Finding the share of Ge replaced by Sn that sets the lattice parameter c of Ga2Co3Ge2 (Immm)

This search looks for the share of Ge replaced by Sn at which the lattice parameter c of Ga2Co3Ge2 (Immm) comes to 4.2512 Å, within 0.0200 Å. Each run uses r2SCAN in the unnamed plane-wave code. Only the values 0, 25, 50, 75 and 100 % can be sampled in the calculations.

At 50 %, the first run gives 4.1630 Å. This is too low. One run does not show which way to go, so a second run is made at 100 %. It gives 4.3291 Å. A linear estimate from the last two runs puts the target near 77 %. The closest setting is 75 %. It gives 4.2385 Å. This value is close enough to the target. The search is complete after three runs.